### In-plane stress of TiWO5 (Pm) as a function of biaxial strain in the (001) plane

At which biaxial strain in the (001) plane does the in-plane stress of TiWO5 (Pm) reach 8.462 GPa, within 0.900 GPa? We answer this with PET-OMat-S calculations in UPET. Runs are restricted to -2, -1, +1 and +2 %, and no other settings can be requested.

The search begins at −2 %, with a result of −9.262 GPa. The current result is too low, and more stretching needs more tensile stress. The search therefore moves to +1 % and obtains 4.604 GPa.

A linear estimate from the last two points puts the target near +1.8 %. We run at +2 %, the closest setting, and get 8.915 GPa. That is close enough to the target of 8.462 GPa, and no further runs are needed.